Selecting among crystals that contain gallium by minimum direct gap

Using AM05 in VASP 6.6.1, we calculate the minimum direct gap of 14 crystals that contain gallium one by one until a value of 1.540 eV, within 0.050 eV, is found. The following table lists the formation energy of the candidates, taken from earlier calculations.

```
candidate,structure,formation energy (eV/atom)
Al3GaOs2,C2,-0.461
Al2Ga2InP5,Imm2,-0.405
AlGaAu2S4,I-4,-0.419
Al3GaAs2P2,R3m,-0.435
Ga2CdSe4,I-4,-0.606
Na2AlGaS4,I-4,-1.025
GaBP2,P-4m2,-0.201
AlGaSe3,Cm,-0.600
Ga3CuP2Se2,P-4m2,-0.429
Ga3In2P5,R3m,-0.297
Ga3BP2N2,P-4m2,-0.304
AlGa4P5,I-4m2,-0.433
Ga2CdTe4,I-4,-0.347
Ga3CuP2Te2,P-4m2,-0.291
```

Earlier results for crystals that contain gallium show that those with a higher formation energy mostly have a smaller minimum direct gap. This guides the choice of candidates.

1. The calculation begins with Al3GaAs2P2 and yields 1.623 eV.
2. To lower the result, we select AlGaAu2S4, with a higher formation energy of −0.419 eV/atom. Its value is 0.379 eV.
3. Being below the target, the result calls for a lower formation energy. The next candidate, AlGa4P5 at −0.433 eV/atom, gives 1.517 eV.

The search is thus complete after three runs, with this crystal as the result.